Using PBEsol in the unnamed plane-wave code, we search for the share of P replaced by As at which the formation energy of Al3In2P5 (Imm2) comes to -0.371 eV/atom, allowing a deviation of 0.003 eV/atom. Our calculations admit no settings other than 0, 40, 60, 80 and 100 %.

At 80 %, the starting point, the calculation yields -0.348 eV/atom. The result lies above the target. Since a single run does not show the direction, we try 100 % next and obtain -0.331 eV/atom.

A straight line through the two latest runs meets the target near 53 %. The closest setting on offer is 60 %. It returns -0.364 eV/atom. We continue in the same direction, since the last step does not go far enough, and run at 40 %. This gives -0.381 eV/atom. No available setting meets the target of -0.371 eV/atom. It lies between the results for the neighbouring settings 40 % and 60 %, but both miss the tolerance. The search reports 60 % as the closest, with -0.364 eV/atom, and a linear interpolation places the target at about 52 %.